Which of 16 crystals of three elements has a refractive index of 2.408, within 0.020? To answer this, we calculate the refractive index with r2SCAN in the unnamed code, one candidate at a time. Earlier calculations already give the minimum direct gap of each candidate, as listed in the table below.

```
candidate  structure  minimum direct gap (eV)
ZrIn2F6         C2/m                      3.3
LuTa3O9         Pnma                      3.2
YAuO2           R-3m                      3.0
TiSnO4         I-4m2                      3.1
LiNbO3          P4mm                      3.1
Si2GeN4        I-42d                      4.0
ZnCd3S4        P-43m                      1.7
BaWS4         I4_1/a                      1.8
GaInO3      P6_3/mmc                      2.5
Si5PbN8         R-3m                      1.6
ThSO          P4/nmm                      1.5
NbInO4          P2/c                      3.9
BaWO4         I4_1/a                      5.3
Hf3SnO8        P-43m                      4.7
NaGaS2         I-42d                      3.3
HfSnO4          Pmma                      3.7
```

Earlier results for crystals of three elements show that those with a larger minimum direct gap mostly have a lower refractive index, and this guides the choice of candidates. Our first choice is NaGaS2, and its refractive index turns out to be 2.067. Below the target: a smaller minimum direct gap is needed, and ZnCd3S4, at 1.7 eV, gives 2.348. As the value falls short of the target, a crystal with a smaller minimum direct gap is chosen next. This is ThSO, at 1.5 eV, and the result is 2.589. This is too high, so a crystal with a larger minimum direct gap comes next: Si5PbN8, with 1.6 eV. It gives 2.399. This crystal therefore meets the target, and the search stops after four runs.